**Tuning the in-plane stress of GaAs (zinc blende) by biaxial strain in the (110) plane**

For GaAs (zinc blende), the biaxial strain in the (110) plane is sought at which the in-plane stress equals -2.037 GPa to within 0.200 GPa. The runs use PBE in GPAW 26.7.0. Calculations can be done at -1.5, -0.75, +0.75 and +1.5 % and at no other setting.

Starting at +0.75 %, the result is 0.976 GPa.
It is known that more stretching needs more tensile stress. With the current value too high, the search continues at -0.75 %, which yields -1.050 GPa.
The last two runs, joined by a straight line, point to about -1.48 %. At -1.5 %, the nearest setting available, the result is -2.137 GPa.
This agrees with -2.037 GPa to within the tolerance, and the search is complete.